# Selecting from crystals of space group I-4m2 by minimum direct gap

LDA calculations in VASP, one candidate at a time, are used to find which of 15 crystals of space group I-4m2 reaches a minimum direct gap of 0.77 eV within 0.10 eV.

Earlier calculations give the mean nearest-neighbour distance of each candidate:

```
candidate    mean nearest-neighbour distance (Å)
Zn4CdTe5                                    2.62
HfTiO4                                      1.96
Hf2TiSiO8                                   1.77
Mg2CdHg2Se5                                 2.58
BaTiV2O8                                    1.81
Si2Ge                                       2.37
AlIn2Sb3                                    2.73
Al2InSb2As                                  2.60
GaIn2P3                                     2.44
In3AsP2                                     2.55
LiLaSb2O7                                   2.02
LuTaSi2O8                                   1.71
MgZn4O5                                     1.95
SiGeO4                                      1.79
YNbSiGeO8                                   1.76
```

Earlier results show that crystals of space group I-4m2 with a larger mean nearest-neighbour distance mostly have a smaller minimum direct gap. The selection follows this trend.

The calculation begins with LuTaSi2O8 and yields 3.70 eV.

Too high. A larger mean nearest-neighbour distance is needed, so GaIn2P3 (mean nearest-neighbour distance 2.44 Å) is calculated, giving 0.79 eV.

This crystal is the one sought, and the search ends.